### Searching point defects in crystals that contain antimony for a chosen change in volume per atom

The task is to find, among 11 point defects in crystals that contain antimony, one with a change in volume per atom of -0.60 %, give or take 0.10 %. Each candidate is calculated in turn with PBE+D3(BJ) in the unnamed plane-wave code. For each candidate, the distance to the site's neighbours comes from earlier calculations. They are listed below.

| candidate | crystal structure | defect | mean distance to neighbours (Å) |
|---|---|---|---|
| Bi3SbTe5Se | P1 | Sn-doped, cell of 30 atoms | 3.0618 |
| Sb2S3 | R-3m | 7.14% Pb, −0.5% biaxial strain in the (0001) plane | 2.9251 |
| ScSbTeSe2 | R3m | S-doped, cell of 35 atoms | 2.4928 |
| Bi3Sb3Te5Se4 | P1 | As-doped, cell of 30 atoms | 2.8295 |
| Bi3SbTe6 | P1 | P-doped, cell of 30 atoms | 2.7448 |
| InSb3Te6 | R3m | I-doped, cell of 40 atoms | 3.1731 |
| Sb2TeSe | P3m1 | Cl-doped, cell of 48 atoms | 2.9241 |
| BiSbSe3 | R3m | 25% Cd, −0.5% biaxial strain in the (0001) plane | 2.8736 |
| BiSbTeSe2 | R3m | As-doped, cell of 35 atoms | 2.7408 |
| Sb2SeSI2 | P2_1/m | 12.5% Pb | 3.0945 |
| NbSbS4 | P-6m2 | Br-doped, cell of 24 atoms | 2.9459 |

In earlier results for point defects in crystals that contain antimony, those with a larger distance to the site's neighbours mostly had a larger change in volume per atom. This rule shapes which candidate comes next.

Starting with Sn-doped Bi3SbTe5Se, we get -1.19 %. The result is too low. The next pick is I-doped InSb3Te6, with a larger distance to the site's neighbours of 3.1731 Å. It returns 1.10 %. A straight line through the last two results puts the target at a distance to the site's neighbours of about 3.0905 Å. Of the candidates left, Sb2SeSI2 with 12.5% Pb comes nearest, at 3.0945 Å. It gives 0.60 %. What the search needed was a crystal with a distance to the site's neighbours between 3.0618 Å and 3.0945 Å. Both the results so far and the rule guiding the search point to that range. Among the candidates not yet tried, none lies inside it. Sn-doped Bi3SbTe5Se came nearest, with -1.19 %.